Calculations with PBEsol in VASP 6.6.1 are used to determine the pressure at which the mean nearest-neighbour distance of Ba2ZrTiO6 (P4/mmm) equals 2.18 Å, within 0.01 Å. Calculations can be carried out at the following settings only: 0, 4, 8, 12 and 16 GPa.

At 12 GPa, the calculation yields 2.13 Å. It is known that pressure usually brings the atoms closer together. With the current value too low, the setting is therefore moved to 4 GPa, and 2.16 Å is obtained.

A straight-line estimate from the last two runs gives approximately −1.3 GPa. The nearest possible setting, 0 GPa, is taken, and a value of 2.18 Å results. The required value, 2.18 Å, is reproduced within the tolerance, and the search is concluded.